## Finding the pressure that gives FeSi (P2_13) a chosen transverse speed of sound

Using PBEsol in VASP, we look for the pressure at which FeSi (P2_13) reaches a transverse speed of sound of 4.998 km/s, allowing a deviation of 0.010 km/s. Runs exist for 0, 4, 8, 12 and 16 GPa and for no other settings, so the question has to be answered on this grid.

At 0 GPa, the starting point, the result is 4.840 km/s. Since the first run, made at the end of the range, gave a value that was too low, every setting that could raise it lies on the same side. We take 8 GPa next and find 4.998 km/s. This is within the tolerance of the target, so the search ends here.